Here I looked for the biaxial strain in the (0001) plane that gives Si3Sn (P3m1) an in-plane stress of 1.823 GPa, allowing a deviation of 0.400 GPa. All runs used LAK in VASP 6.6.1. Keep in mind that we can only run the calculations at -2, -1, +1 and +2 %, so the answer has to be one of those settings.

I started at -2 %, which gives -4.012 GPa. The current result is too low, and more stretching needs more tensile stress. Putting those two together, the next setting to try was +1 %. It gave 1.774 GPa. Since this is within the tolerance, the search is finished, with two runs in total.